# Maximum zone-centre phonon frequency without LO shift of crystals that contain magnesium: screening for a target value

Task: among 12 crystals that contain magnesium, find one with a maximum zone-centre phonon frequency without LO shift of 754.0 cm⁻¹ ± 20.0 cm⁻¹. Candidates are calculated one by one with PET-OMat-S in UPET 0.3.1. Values of mean nearest-neighbour distance for the candidates are known from earlier calculations and are given in the following table.

| candidate | structure | mean nearest-neighbour distance (Å) |
|---|---|---|
| Mg5In3 | P3m1 | 3.1514 |
| MgAuN | half-Heusler | 2.4173 |
| LiY3Mg2Pd2 | R-3m | 2.8826 |
| MgCuSbBr | P4/mmm | 2.6741 |
| Mg4Te3S | P-4m2 | 2.7000 |
| Mg2TeSe | P-6m2 | 2.8566 |
| Mg3Zn2CdS6 | P3m1 | 2.4210 |
| Mg2ZnCdS4 | P3m1 | 2.4406 |
| MgMoPb2O6 | I4/m | 2.0952 |
| MgSn2Pb2Se5 | Imm2 | 2.9324 |
| MgCo6Si3Ge3 | P-6m2 | 2.3838 |
| MgZnCr2O8 | P2 | 1.7779 |

Earlier results for crystals that contain magnesium show that those with a larger mean nearest-neighbour distance mostly have a lower maximum zone-centre phonon frequency without LO shift. This trend, which holds for crystals that contain magnesium, was used to guide the choice.

First run, Mg5In3: maximum zone-centre phonon frequency without LO shift 237.7 cm⁻¹.

This is too low, so a crystal with a smaller mean nearest-neighbour distance is taken next: MgMoPb2O6, with 2.0952 Å. It gives 746.8 cm⁻¹.

This crystal is the one sought, and the search ends here.